**Finding a crystal with a set band gap among crystals that contain mercury**

Among 14 crystals that contain mercury, we looked for a band gap of 0.48 eV to within 0.06 eV, calculating one candidate at a time with PBE+D3 in SIESTA. All calculations started from structures that had been relaxed with PBEsol.

We used the known mean atomic mass of the candidates, listed here.

```
candidate      structure  mean atomic mass (u)
MgHg2PbS4           P3m1                    95
Zn4HgTe2Se2S         R3m                    91
MgHg4S5            I-4m2                    99
Mg2Cd2HgS5           R3m                    63
Zn8Hg2Te4SeS5        R3m                    84
Zn4HgTe2SeS2         R3m                    86
Hg2TeSe              R3m                   152
ZnHgSnS4             I-4                    73
Hg5Te4S             Imm2                   155
AlInHgTe4            I-4                   122
Zn4HgTe2S3           R3m                    81
MgZn3HgS5            R3m                    58
ZnHgO2              P3m1                    74
Cd2HgF6             Immm                    60
```

Earlier results had shown that, for crystals that contain mercury, the mean atomic mass and band gap mostly move in opposite directions, a higher mean atomic mass going with a smaller band gap. This informed the choice.

For Cd2HgF6, the first candidate, the result was 2.24 eV. Too high. The next candidate, AlInHgTe4, had a higher mean atomic mass of 122 u and came out at 1.18 eV. Since the result was too high, we chose Hg2TeSe, with a higher mean atomic mass (152 u). Its result was 0.00 eV. Between 122 u and 152 u was where the mean atomic mass of the wanted crystal should have been, according to the search rule and the results collected. When the search ended, no candidate left untried had a mean atomic mass in that range. The result nearest to it came from Hg2TeSe, at 0.00 eV.